We ask at which biaxial strain in the (010) plane the mean nearest-neighbour distance of HfNb3N4 (Pmm2) reaches 2.1808 Å, within 0.0010 Å, and answer with PBEsol calculations in VASP 6.6.1. Here the calculation accepts only a few settings, namely -1.5, -0.75, 0, +0.75 and +1.5 %.

At 0 %, our first run yields 2.1939 Å.

So far the result is too high. We know that stretching a crystal usually moves its atoms apart. This points us to -0.75 %, and the run there gives 2.1875 Å.

A straight line through the last two runs reaches the target at about -1.54 %. The nearest available setting is -1.5 %, which gives 2.1809 Å.

This is within the tolerance, so the search stops here.